The search covers 13 crystals of space group Cm that contain phosphorus, looking for a shear modulus of 91.29 GPa within 3.00 GPa. I calculated the shear modulus for one candidate at a time, with PET-MAD-S 1.6 in UPET. From earlier calculations, the formation energy of each candidate is already known:

| candidate | formation energy (eV/atom) |
|---|---|
| TaNbP4 | -0.76 |
| TaNb3As4P4 | -0.66 |
| TaNbAsP | -0.89 |
| Al5Ga3As4P4 | -0.36 |
| In5SbAs3P | -0.33 |
| AlGa4SbP4 | -0.47 |
| Al2Ga4SbAs3P2 | -0.44 |
| GaBP2 | -0.36 |
| AlIn2As2P | -0.46 |
| Al3Ga3AsP5 | -0.61 |
| TaAsP | -0.62 |
| GaIn2AsP2 | -0.40 |
| Ta3NbAs2P2 | -0.85 |

The choice is guided by earlier results for crystals of space group Cm that contain phosphorus: in those, a higher formation energy mostly came with a lower shear modulus. Starting with TaNb3As4P4, the calculated shear modulus is 80.70 GPa. That is too low, so the next candidate should have a lower formation energy: TaNbP4, with a formation energy of -0.76 eV/atom. It gives 92.32 GPa. This crystal is the answer, since its result is within the tolerance of the target.